**Selecting one of the crystals that contain nickel by its maximum zone-centre phonon frequency without LO shift**

Which of 8 crystals that contain nickel has a maximum zone-centre phonon frequency without LO shift of 337 cm⁻¹, within 10 cm⁻¹? To answer this, I calculated the maximum zone-centre phonon frequency without LO shift of one candidate after another with HSE06 in the unnamed plane-wave code. For reference, the candidates and their mean nearest-neighbour distance, known from earlier calculations, are:

```
candidate  structure  mean nearest-neighbour distance (Å)
Ti2NiW        P4/mmm                                2.669
Al2NiCu      Heusler                                2.525
CoNiO2          R-3m                                1.833
NiAgO2          R-3m                                1.989
NiIrSi2       Pmc2_1                                2.320
Ni5Sn            R32                                2.518
NiSi2       fluorite                                2.332
NiCuPdSb        Pmmm                                2.649
```

Among crystals that contain nickel, a larger mean nearest-neighbour distance has mostly gone with a lower maximum zone-centre phonon frequency without LO shift in earlier results, and I chose candidates accordingly.

1. The maximum zone-centre phonon frequency without LO shift of Ni5Sn, the first candidate, is 268 cm⁻¹.
2. Because this is too low, I picked NiIrSi2 next, with a smaller mean nearest-neighbour distance (2.320 Å). The calculation yields 455 cm⁻¹.
3. To bring the result down, I turned to NiSi2, which has a larger mean nearest-neighbour distance of 2.332 Å. Its result is 337 cm⁻¹.

That is within the tolerance of the target, and I stopped the search at this crystal.